At which biaxial strain in the (111) plane does the band gap of ZnO (rock salt) reach 0.555 eV, within 0.010 eV? This question is answered by calculations with PBE in VASP 6.6.1. The setup permits calculations at -2, -1, 0, +1 and +2 %, and no other values can be chosen.

The run at 0 % serves as a starting point and gives 0.697 eV. This lies above the target. A second run at +2 % is needed to establish the direction, and it gives 0.559 eV. The result falls within the tolerance, and the search stops after two runs.